Our task is to find the biaxial strain in the plane normal to [001] that brings the volume per atom of W2C (Pnnm) to 12.77 Å³, within 0.02 Å³. Each trial is a calculation with PBEsol, run in the unnamed code. Only a fixed set of settings can be run: 0, +0.9, +1.02 and +4.46 %.

The search begins at 0 %, and this run gives 12.29 Å³. Here the result is too low. Since stretching a crystal usually gives it more volume, we can tell where to look rather than guess. The next run uses +1.02 %, and it yields 12.44 Å³. A linear estimate from the last two runs puts the target at about +3.26 %. The closest setting we can use is +4.46 %, and it gives 12.76 Å³. That is close enough to 12.77 Å³, and we can stop here.